# On the pressure at which AlBiAsP (Pmm2) attains a set density

The pressure is to be found at which AlBiAsP (Pmm2) has a density of 5.12 g/cm³, within 0.01 g/cm³. Calculations are done with SevenNet-l3i5 in SevenNet. Runs are restricted to the settings 0, 0.5, 1 and 2 GPa.

The first run is made at 0 GPa. Result: 5.03 g/cm³. The value so far is too low. Since pressure raises the density, 1 GPa was run next. It gave 5.12 g/cm³. This result lies within the tolerance, so no further runs are needed. Total: two runs.